## Search over biaxial strain in the (010) plane for a target density of TiAl6Ru3 (Amm2)

The question was at which biaxial strain in the (010) plane the density of TiAl6Ru3 (Amm2) reached 5.970 g/cm³, within 0.010 g/cm³. I answered it with calculations using r2SCAN in the unnamed code. The calculations could only be run at -1, 0, +1 and +2 %.

The starting point was 0 %, and the run there gave 6.048 g/cm³. With the result too high, I used the fact that stretching a crystal usually lowers its density to pick the side of the next step. +2 % gave 5.889 g/cm³.

From a linear estimate based on the last two runs, the target lay at about +1.0 %. I used +1 %, the nearest setting available, and got 5.967 g/cm³. That matched the target of 5.970 g/cm³ within the tolerance, so I stopped.